The biaxial strain in the (001) plane at which Pb4TeSe2S (C2/m) attains a density of 8.395 g/cm³, within 0.010 g/cm³, is sought through calculations with PBEsol in VASP 6.6.1. Results are available solely for -1.5, -0.75, 0, +0.75 and +1.5 %.

The first run, at −0.75 %, gives 8.320 g/cm³. It is known that stretching a crystal usually lowers its density. As the value obtained so far is too low, −1.5 % is chosen next and yields 8.396 g/cm³. As this lies within the tolerance, no further runs are needed. The search took two runs.